A search among point defects in crystals that contain silicon for a given maximum gap near the Fermi level

The task is to find, among 12 point defects in crystals that contain silicon, a crystal with a maximum gap near the Fermi level of 0.366 eV, within 0.030 eV. Candidates are calculated one at a time with PBEsol in GPAW.

For each candidate, the change in volume per atom from previous calculations is given in the table below.

```
candidate   crystal structure                      defect  change in volume (%)
Si3Ge7                    R3m  Ga-doped, cell of 30 atoms                   0.4
Hf2Si3C5                 P3m1   B-doped, cell of 30 atoms                   1.4
Si5Ge                    P2/m                       10% B                  -7.4
SiGeSnN4                   Cm  Sb-doped, cell of 28 atoms                   0.7
SiGe3                   P-4m2   B-doped, cell of 32 atoms                  -2.7
SiGe                 wurtzite  Al-doped, cell of 36 atoms                   0.5
Si5Ge3                     Pm  As-doped, cell of 32 atoms                   0.1
Si3Ge                      Cm                     2.78% B                  -2.0
Si3Ge2                    R3m  Ga-doped, cell of 30 atoms                   0.6
Si5Ge2SnC4                 R3  As-doped, cell of 24 atoms                   0.0
Ca4SiGe                P4/mmm  Bi-doped, cell of 24 atoms                   1.6
Si3N4                    P31c  Sb-doped, cell of 28 atoms                   4.5
```

The choice of candidates follows a trend seen in earlier results for point defects in crystals that contain silicon, where a larger change in volume per atom mostly goes with a larger maximum gap near the Fermi level.

The calculation for B-doped Hf2Si3C5, chosen first, gives a maximum gap near the Fermi level of 0.815 eV.

The value lies above the target, so Si3Ge with 2.78% B, whose change in volume per atom is smaller at -2.0 %, is calculated next. It gives 0.379 eV.

This lies inside the tolerance, which identifies this crystal as the one sought.